Finding a target formation energy among crystals that contain indium

This search looked among 14 crystals that contain indium for one with a formation energy of -0.4139 eV/atom, within 0.0800 eV/atom. Candidates were calculated one after another using PBE in Quantum ESPRESSO 7.5.

The following table lists the mean atomic mass of each candidate, which was known before any calculation.

```
candidate          mean atomic mass (u)
In5AsP4 (Imm2)                       77
ScAl2GaIn2N6 (Cm)                    40
InHF2 (P4/mmm)                       38
ScInGe2O7 (C2)                       38
YScInN3 (Cmcm)                       48
ScIn3O6 (R-3)                        49
In3Au7 (C2)                         172
InAu3O2 (R-3m)                      123
Al2In2Sb3N (Cmm2)                    83
Sr2TaInO6 (C2/m)                     57
In2TeS (Pmn2_1)                      97
GaInAs2 (Cm)                         84
Sc3Al4InN8 (R-3m)                    29
MnAlInCo (Imma)                      64
```

Candidates were chosen using a trend seen in earlier results for crystals that contain indium, where a higher mean atomic mass mostly came with a higher formation energy.

The search started from Sr2TaInO6, which gave -2.6608 eV/atom. To raise the value, a higher mean atomic mass was needed. In3Au7, with a mean atomic mass of 172 u, came next and gave -0.1174 eV/atom. Since the value was too high, InAu3O2 was calculated next, as its mean atomic mass of 123 u was lower. The result was -0.1523 eV/atom. To bring the value down, a lower mean atomic mass was needed. In2TeS, with a mean atomic mass of 97 u, came next and gave -0.3610 eV/atom. This crystal satisfied the target within the tolerance, and no further candidates were checked.